Calculations at the PBE level with SIESTA 5.4.2 were used to find the share of La replaced by Sc for which the lattice parameter a of LaSiGe (I-4m2) equals 6.0711 Å to within 0.0400 Å. Only the settings 0, 25, 50, 75 and 100 % could be sampled in the calculations.

A value of 5.8958 Å resulted from the initial run at 25 %.
The value was too low. To establish the direction of the change, a further run was carried out at 75 %, which gave 5.4080 Å.
A linear estimate based on the last two results places the target near 7 %. The closest available setting is 0 %, at which 6.0765 Å was obtained.
The target of 6.0711 Å is thus met within the tolerance, and the search was concluded after three runs.